The following question is considered: at which share of In replaced by Ga is a volume per atom of 21.281 Å³ obtained for LiLaIn6 (P4/mmm), within 0.300 Å³? It is answered by calculations with PBEsol in the unnamed plane-wave code. The settings open to calculation are restricted to 0, 8.3, 50, 83.3 and 100 %.

A value of 19.663 Å³ results from the first run, at 83.3 %.

This falls short of the target, but one run alone does not reveal how the value responds to the setting. A second run at 100 % gives 18.556 Å³.

If the last two runs are joined by a straight line, the target is reached at about 58.9 %. The nearest setting that can be used is 50 %, where the value is 21.468 Å³.

Since this falls within the tolerance, the search is complete, three runs having been made.

The runs described above are listed in the table below in the order in which they were carried out.

| share replaced (%) | volume per atom (Å³) |
|---|---|
| 83.3 | 19.663 |
| 100 | 18.556 |
| 50 | 21.468 |